This section searches for the biaxial strain in the (0001) plane at which AlBAsN (P-6m2) has a density of 3.502 g/cm³, within 0.004 g/cm³. The runs use PBE+D3(BJ) in Quantum ESPRESSO. No values are stored for settings other than -0.5, 0, +0.5 and +1 %.

A first calculation at 0 % yields 3.472 g/cm³. It is known that stretching a crystal usually lowers its density. With the current value too low, the next setting is -0.5 %, and it gives 3.503 g/cm³. Since this lies within the tolerance of the target, no further runs are needed. Interpolated between the runs, -0.484 % is roughly where exactly 3.502 g/cm³ would be reached.